Find, with PBEsol in the unnamed code, the biaxial strain in the (001) plane that gives MoSiC (I4mm) a density of 6.764 g/cm³ within 0.020 g/cm³. Runs are possible only at -1.6, -0.8, 0, +0.8 and +1.6 %.

The run at 0 % comes out at 6.606 g/cm³. So far the value is too low, and stretching a crystal usually lowers its density. This points to −1.6 %, giving 6.758 g/cm³. This is within the tolerance of the target, so the search ends.